# The minimum direct gap of films that contain silicon and the choice of a candidate

Among 8 films that contain silicon, one with a minimum direct gap of 0.5 eV to within 0.1 eV is sought. Each candidate in turn is calculated with PBE in VASP 6.6.1. From earlier calculations, the mean nearest-neighbour distances of the candidates are as follows.

<table>
<tr><th>candidate</th><th>crystal structure</th><th>film</th><th>mean nearest-neighbour distance (Å)</th></tr>
<tr><td>ZnSiP2(110)</td><td>I-42d</td><td>9.6 Å</td><td>2.264</td></tr>
<tr><td>HfSiO4(110)</td><td>I4_1/amd</td><td>9.4 Å</td><td>1.726</td></tr>
<tr><td>Lu2Si2O7(110)</td><td>C2/m</td><td>10.6 Å</td><td>1.737</td></tr>
<tr><td>HfSiC2(11-20)</td><td>P6_3mc</td><td>8.3 Å</td><td>1.927</td></tr>
<tr><td>SiS2(110)</td><td>–</td><td>14 Å, S at the surface</td><td>2.110</td></tr>
<tr><td>MgSiSb2(010)</td><td>Pna2_1</td><td>13.5 Å</td><td>2.639</td></tr>
<tr><td>Si2N2O(110)</td><td>Cmc2_1</td><td>9.4 Å</td><td>1.661</td></tr>
<tr><td>TiPdSi2(010)</td><td>Pmc2_1</td><td>4.8 Å</td><td>2.444</td></tr>
</table>

Earlier results for films that contain silicon show that those with a larger mean nearest-neighbour distance mostly have a smaller minimum direct gap. This relation guides the choice among the candidates.

First, HfSiO4(110) is calculated. Its minimum direct gap comes out as 4.4 eV. Since the value is too high, TiPdSi2(010) is chosen next for its larger mean nearest-neighbour distance of 2.444 Å. It yields 0.3 eV. Since the value is too low, SiS2(110) is chosen next for its smaller mean nearest-neighbour distance of 2.110 Å. It yields 2.5 eV. Too high a result calls for a larger mean nearest-neighbour distance. The choice falls on ZnSiP2(110), whose mean nearest-neighbour distance is 2.264 Å, and it gives 1.1 eV. Across four runs, the search narrowed the mean nearest-neighbour distance of the wanted crystal to the interval from 2.264 Å to 2.444 Å, as the results and the guiding rule require. The candidate list holds no untried crystal in that interval, and the search ends without a result. The closest value obtained was that of TiPdSi2(010), 0.3 eV.